### Selecting from crystals with the zinc-blende structure by minimum direct gap

The aim is to find, among 12 crystals with the zinc-blende structure, one with a minimum direct gap of 1.56 eV (tolerance 0.20 eV). Candidates are calculated one by one using rSCAN in GPAW 26.7.0.

For each candidate, the mean nearest-neighbour distance is already known from earlier calculations and is given here.

```
candidate,mean nearest-neighbour distance (Å)
MgO,1.975
AgCl,2.593
TiGe,2.518
BeS,2.108
LiBr,2.537
AlP,2.369
AlN,1.892
GaAs,2.460
SiC,1.886
CuI,2.620
CdSe,2.651
SnC,2.181
```

Among crystals with the zinc-blende structure, a larger mean nearest-neighbour distance has mostly gone with a smaller minimum direct gap in earlier results. The search used this as a guide.

A first calculation for AlP returns 3.89 eV.

Too high. Moving to a larger mean nearest-neighbour distance, the search takes CdSe, at 2.651 Å, which returns 0.99 eV.

Taking the last two results as points on a straight line places the target at a mean nearest-neighbour distance near 2.596 Å. With 2.593 Å, AgCl is the nearest remaining candidate. It gives 1.58 eV.

As this is close enough to the target of 1.56 eV, no further crystals were examined.